**The share of Ru replaced by Rh required for a target basal-plane product of resistivity and mean free path of AlRu (CsCl type)**

The task is to find the share of Ru replaced by Rh at which AlRu (CsCl type) has a basal-plane product of resistivity and mean free path of 14.845 ×10⁻¹⁶ Ω m², within 0.600 ×10⁻¹⁶ Ω m², using PBE in VASP 6.6.1. Calculations are available only at the following settings: 0, 33.3, 66.7 and 100 %.

The search begins at 100 %, with a result of 17.206 ×10⁻¹⁶ Ω m².
A value that is too high at an extreme setting leaves one direction open. The search moves to 66.7 %, which gives 14.474 ×10⁻¹⁶ Ω m².
This is within the tolerance, which ends the search after two runs.